Which biaxial strain in its plane gives LaTbTe6 (single layer) a film height of 9.39 Å, within 0.01 Å? Runs with PET-OMat-S in UPET settle it. The available settings are -0.8, 0, +0.8 and +1.6 %, and no others can be run.

At 0 % the result is 9.34 Å. Too low. One point gives no direction, so the next run is at -0.8 %, with 9.39 Å. Close enough to the target. Search finished after two runs.